We seek the biaxial strain in the (001) plane for which the mean nearest-neighbour distance of ZrHfNb2O8 (Pmm2) equals 2.0467 Å within 0.0010 Å. The calculations are done with PW91 using SIESTA. Calculations could be carried out at -1, -0.5, 0, +0.5 and +1 % and at no other settings.

We begin at 0 %. The result is 2.0575 Å. The value obtained so far is too high. Since stretching a crystal usually moves its atoms apart, the search moves to −0.5 %. This run gives 2.0527 Å.

Fitting a straight line to the last two runs points to about −1.13 %. We take −1 % as the nearest option. The result is 2.0474 Å. The result falls within the tolerance. In total, the search took three runs.